Finding the biaxial strain in the (110) plane at which SiSnC2 (P-4m2) reaches a target density

For SiSnC2 (P-4m2), the biaxial strain in the (110) plane giving a density of 5.49 g/cm³ within 0.02 g/cm³ is located with PBEsol calculations in GPAW. The accessible settings are limited to -3, -1.5, 0, +1.5 and +3 %.

A first run at -3 % gives 5.71 g/cm³. The result is too high. It is known that stretching a crystal usually lowers its density, which points to -1.5 %. The run at -1.5 % gives 5.60 g/cm³. A straight line through the last two runs reaches the target at about 0.0 %. The nearest available setting, 0 %, gives 5.50 g/cm³. The result matches the target of 5.49 g/cm³ within tolerance, and no further runs are needed.